We sought the biaxial strain in the (001) plane at which the mean nearest-neighbour distance of SrSiO3 (cubic perovskite) reaches 1.964 Å, within 0.001 Å, using PBEsol calculations in VASP 6.6.1. Runs are available at -1.5, -1, -0.5 and 0 % and at no other settings.

The initial setting of -1 % results in 1.968 Å. The current value is too high. As stretching a crystal usually moves its atoms apart, the appropriate next setting is -1.5 %, and this yields 1.961 Å. Although the target of 1.964 Å is bracketed by the results for the adjacent settings -1.5 % and -1 %, both lie outside the tolerance. Of the two, -1.5 % gives the closer value, 1.961 Å. Linear interpolation suggests that the target would be reached at roughly -1.29 %.